# Finding the pressure that gives TiNbRu2 (Heusler) the lattice parameter a I want

Which pressure brings the lattice parameter a of TiNbRu2 (Heusler) to 6.1843 Å, within 0.0060 Å, can be answered with PBE calculations in SIESTA 5.4.2, and that is what was done here. Keep in mind that the available settings are limited to 0, 5, 10 and 15 GPa.

Starting at 0 GPa, the calculation yields 6.2703 Å. The value so far is too high, and since pressure usually shortens the lattice parameters, the next setting to try is 5 GPa, which gives 6.2256 Å. A linear estimate from the last two results points to roughly 9.6 GPa. Running at 10 GPa, the nearest setting to that, gives 6.1867 Å. That falls within the tolerance, so no further runs are needed.